The transverse speed of sound of crystals of space group I-4 that contain oxygen and the search for a specified value

Calculations with PBEsol, performed in VASP for one candidate at a time, are used to find which of 11 crystals of space group I-4 that contain oxygen has a transverse speed of sound of 3.023 km/s to within 0.060 km/s. Earlier calculations provide the volume per atom for every candidate, as given in the following table.

```
candidate  volume per atom (Å³)
Sr2WMoO8                 14.451
AlSbO4                   19.125
BaW2PbO8                 15.738
GeCO4                    11.027
YV2InO8                  11.283
BaSrW2O8                 15.607
K2BaGeO4                 19.925
AlPO4                    15.766
AlAsO4                   16.541
BaMo2PbO8                15.501
AlNO4                    10.909
```

The choice of candidates is guided by earlier results for crystals of space group I-4 that contain oxygen, in which a larger volume per atom mostly accompanies a lower transverse speed of sound.

For BaW2PbO8, the first candidate, the transverse speed of sound comes out as 1.784 km/s.

The value is below the target. A smaller volume per atom is therefore sought, and AlNO4 (10.909 Å³) is calculated next, giving 3.192 km/s.

A straight line through the last two results puts the target at a volume per atom of about 11.489 Å³. Of the remaining candidates, YV2InO8 comes closest, at 11.283 Å³, and gives 3.049 km/s.

Accordingly, this is the crystal sought, and the search is concluded.